Here is a search problem. For Cu2ZnSnS4 (I-42m), at which biaxial strain in the (001) plane does the density come to 4.409 g/cm³ within 0.004 g/cm³? The runs use PBE in VASP. Only the settings -0.8, 0, +0.8 and +1.6 % are open to us, so we work with these.

Run one is at 0 % and yields 4.461 g/cm³. With the result too high, we use a piece of physics: stretching a crystal usually lowers its density. That puts the next setting at +0.8 %, and the calculation gives 4.433 g/cm³. The last two runs define a straight line that meets the target at around +1.49 %. At +1.6 %, the closest setting, we get 4.407 g/cm³. This meets the target of 4.409 g/cm³ within the tolerance, which took three runs in all.